The share of Ag replaced by Pd at which the volume per atom of Ag (fcc) reaches 16.70 Å³, within 0.20 Å³, was determined by calculations with EAM in LAMMPS 22 Jul 2025. Calculations are restricted to the settings 0, 25, 50, 75 and 100 %, and no others can be run.

The search was started at 100 %, where 14.72 Å³ was obtained. Since the first run already used an extreme setting and its value came out too low, the search could only continue in one direction. The next run was made at 75 %, which gave 15.17 Å³.

Going further in the same direction, a run at 25 % was made, giving 16.34 Å³. A linear estimate from the last two runs puts the target at about 10 %, so the nearest setting available, 0 %, was used next. It gave 17.10 Å³. Neither 0 % nor 25 % gives a result within the tolerance, although the target of 16.70 Å³ lies between their results and no available setting lies between them. The closest value, 16.34 Å³, was obtained with 25 %. The target would be reached at about 13 % on a straight line between the two.